Screening crystals that contain aluminium for a wanted maximum zone-centre phonon frequency without LO shift

The question here is which of 15 crystals that contain aluminium has a maximum zone-centre phonon frequency without LO shift of 379 cm⁻¹, within 20 cm⁻¹. We calculate the maximum zone-centre phonon frequency without LO shift for one candidate at a time with MACE-MPA-0 in MACE.

We start from the mean nearest-neighbour distance of the candidates, which earlier calculations have already provided.

| candidate | mean nearest-neighbour distance (Å) |
|---|---|
| NbAlCO (P3m1) | 1.97 |
| Al3Cu2AgO6 (C2/m) | 1.91 |
| AlW (Cmmm) | 2.71 |
| Ta2Al3Co (R-3m) | 2.59 |
| AlSb (zinc blende) | 2.69 |
| AlGaCu2O4 (P-3m1) | 1.90 |
| Sc3AlO6 (R-3) | 2.00 |
| ThAl2 (P6/mmm) | 2.79 |
| AlAgSeS (R3m) | 2.34 |
| LaAlBi2O6 (R3) | 2.08 |
| AlGa5As2P4 (Cm) | 2.39 |
| ScAl3O6 (R3) | 1.90 |
| Al4WC5 (R-3m) | 2.10 |
| Al3Ni2Cu2 (C2/m) | 2.49 |
| YAlN2 (R-3m) | 2.21 |

The choice is guided by a trend seen in earlier results for crystals that contain aluminium: the ones with a larger mean nearest-neighbour distance mostly have a lower maximum zone-centre phonon frequency without LO shift.

The first candidate is ScAl3O6, and its maximum zone-centre phonon frequency without LO shift comes out as 704 cm⁻¹.

The result is above the target, so we move to a larger mean nearest-neighbour distance and try Al3Ni2Cu2, at 2.49 Å. It gives 374 cm⁻¹.

So this crystal matches within the tolerance, and the search stops here.